# Films with (111) faces: search by work function

We search 16 films with (111) faces for one with a work function of 4.82 eV, within 0.08 eV, and calculate each candidate in turn with PBE in Quantum ESPRESSO. We start from the mean nearest-neighbour distance of each candidate, which earlier calculations provide. These values appear in the table below.

```
candidate      crystal structure                     film  mean nearest-neighbour distance (Å)
Ti(111)                      fcc                   14.2 Å                                 2.82
VAg3(111)             Cu3Au type                    9.5 Å                                 2.86
Mg2Pb(111)          antifluorite                    4.0 Å                                 2.94
Rh2Ir4P3(111)                  –  10 Å, Rh at the surface                                 2.40
MnZn3(111)            Cu3Au type                    8.8 Å                                 2.67
ZrIr3(111)            Cu3Au type                   13.8 Å                                 2.77
Au(111)                      bcc                    4.8 Å                                 2.76
Tl(111)                      bcc                   12.6 Å                                 3.38
Ta(111)                      bcc                    3.8 Å                                 2.57
Cu(111)                      fcc                   10.5 Å                                 2.56
HfRh3(111)            Cu3Au type                    9.1 Å                                 2.71
La3In(111)                     –   9 Å, In at the surface                                 3.44
Fe3Pt(111)            Cu3Au type                    8.6 Å                                 2.62
CoSi2(111)              fluorite                   18.6 Å                                 2.31
La9Al2In(111)                  –   9 Å, Al at the surface                                 3.38
Al3CdPd2(111)                  –  14 Å, Cd at the surface                                 2.58
```

For films with (111) faces, earlier results link a larger mean nearest-neighbour distance to a smaller work function in most cases, and we pick candidates accordingly.

We begin with ZrIr3(111) and obtain a work function of 4.68 eV. The value falls short, and HfRh3(111) (mean nearest-neighbour distance 2.71 Å, which is smaller) comes next, giving 4.60 eV. The result for HfRh3(111) moves away from the target, against the rule of thumb, so the mean nearest-neighbour distance does not decide everything. Since the value is too low, we try Fe3Pt(111), which has a smaller mean nearest-neighbour distance (2.62 Å). It gives 4.82 eV. So this crystal is the one we look for, found after three runs.